For La2CuRuSb4 (P-4m2), the biaxial strain in the (100) plane is varied until the density comes within 0.01 g/cm³ of 7.49 g/cm³. All runs use PBE in VASP 6.6.1. The choice of setting is limited to -1, -0.5, 0, +0.5 and +1 %.

The search starts at -1 %. The result there is 7.65 g/cm³. The value so far is too high. It is known that stretching a crystal usually lowers its density. The next setting is therefore -0.5 %. It gives 7.61 g/cm³. A linear estimate from the last two runs puts the target near +1.00 %. The run is made at +1 %, the closest available setting. The result is 7.49 g/cm³. This is within the tolerance of the target. The search ends.